Finding the pressure that gives NbN (WC type) a chosen Drude plasma energy

This section looks for the pressure at which NbN (WC type) has a Drude plasma energy of 1.79 eV. A deviation of 0.01 eV is allowed. The calculations use PBEsol in GPAW 26.7.0. The calculations can only be done at 0, 3, 6, 9 and 12 GPa.

I started at 0 GPa. This gives 1.67 eV. The first result, taken at the outermost setting, was under the target. The search can only move one way from there, so 3 GPa followed, giving 1.71 eV. A straight line through the last two runs reaches the target at about 9.0 GPa. The nearest available setting is 9 GPa. It gives 1.79 eV. This value is close enough to 1.79 eV. No further runs are needed.